**Search among crystals of space group C2 for a given effective electron mass**

The question is which of 10 crystals of space group C2 has an effective electron mass of 0.233 mₑ, within 0.020 mₑ. I calculate the effective electron mass with PBE in VASP, one candidate at a time.

Earlier calculations give the minimum direct gap for each candidate, as follows.

```
candidate,minimum direct gap (eV)
CsRbGa2S4,2.927
YScSi2O7,4.821
SrCdAg4O4,0.646
Al3SbAs2O12,3.186
MgZn2O3,1.456
MgGeSn2N4,0.896
Ag6TeSI2,0.520
CdSi2SnO7,2.774
Al2Ag2TeSe3,1.041
Hf2GeO6,4.474
```

For crystals of space group C2, earlier results link a larger minimum direct gap to a larger effective electron mass in most cases. That guided which candidate I took.

1. For CsRbGa2S4, the first candidate, I get 0.331 mₑ.
2. The value lies above the target, which points to a smaller minimum direct gap. The next candidate is CdSi2SnO7, with 2.774 eV, and it yields 0.356 mₑ.
3. The rule of thumb fails for CdSi2SnO7, whose result is further from the target. I note that minimum direct gap is not decisive and go on. Since the result is above the target, I picked a crystal with a smaller minimum direct gap: MgZn2O3, at 1.456 eV. It gives 0.227 mₑ.

This crystal meets the criterion, so I stopped after three runs.